For NaInTe2 (I4/mcm), the pressure required to bring the density to 5.235 g/cm³, within 0.020 g/cm³, was established by a series of r2SCAN calculations with VASP. Only the settings 0, 0.5, 1 and 2 GPa could be sampled in the calculations.

At 0 GPa, a value of 5.138 g/cm³ was obtained. The value obtained so far was too low. Since pressure raises the density, the search moved to 1 GPa, which gave 5.352 g/cm³. Linear estimation from the last two runs gives approximately 0.45 GPa. The calculation was therefore performed at 0.5 GPa, the nearest setting available, and gave 5.249 g/cm³. This is within the tolerance, and the search was therefore ended.